Question: which of 12 crystals that contain gallium has a minimum direct gap of 0.4 eV, within 0.1 eV? The minimum direct gap is calculated with AM05 in SIESTA, one candidate at a time. Already known for all candidates is the mean atomic mass:

```
candidate   structure  mean atomic mass (u)
GaBSbP           P3m1                  58.3
YScGaN3          P3m1                  40.9
Ga5AsP4            Cm                  54.7
ScGaN2           P3m1                  35.7
Ga2CdS4           I-4                  54.3
Al2GaInP4       P-4m2                  45.3
InGaZnO4          R3m                  44.8
GaP              R-3m                  50.3
AlGa3SbAs3         Cm                  72.8
Ga3In5P8           C2                  64.4
Ga2InP3          Imm2                  57.9
Ga4AsP3          Amm2                  55.8
```

The choice is guided by earlier results for crystals that contain gallium: a higher mean atomic mass has mostly come with a smaller minimum direct gap. First candidate: Ga2InP3, with a minimum direct gap of 1.3 eV. This is too high. The next candidate should have a higher mean atomic mass. AlGa3SbAs3, at 72.8 u, gives 0.4 eV. This crystal is the one the search was looking for.